Which of 13 crystals that contain magnesium has a formation energy of -1.75 eV/atom within 0.10 eV/atom is determined by r2SCAN calculations in VASP, one candidate at a time.

Earlier calculations provide the mean nearest-neighbour distances below for the candidates.

```
candidate      structure  mean nearest-neighbour distance (Å)
MgScNO            P4/mmm                               2.1851
Mg2Ni             I4/mcm                               2.6275
Mg2ZnHgO4         P4/mmm                               2.2332
MgHfAl2O6         P4/mmm                               1.9442
Ca7MgC16            Fmmm                               1.6536
Mg3HgSe2S2          Pmm2                               2.5025
MgMn3Te4           P-43m                               2.7666
NaMgAlO3            C2/c                               1.8780
Mg2Ni       antifluorite                               2.6334
MgO          zinc blende                               1.9735
BaMgSi            P4/nmm                               3.0271
MgZn2HgS4           P3m1                               2.3857
Mg2AuN               R3m                               2.2966
```

In crystals that contain magnesium, earlier results link a larger mean nearest-neighbour distance mostly to a higher formation energy. This trend guides which candidate comes next. MgZn2HgS4 comes first and gives -0.92 eV/atom. This is too high, so a crystal with a smaller mean nearest-neighbour distance is next: MgScNO, at 2.1851 Å. It gives -2.54 eV/atom. A linear estimate from the last two results gives a mean nearest-neighbour distance of about 2.2829 Å. The closest remaining candidate, Mg2AuN at 2.2966 Å, yields -0.71 eV/atom. The last two results, joined by a straight line, point to a mean nearest-neighbour distance of about 2.2332 Å. The nearest candidate left is Mg2ZnHgO4 (2.2332 Å), which gives -1.74 eV/atom. This crystal satisfies the target within tolerance and is the one sought.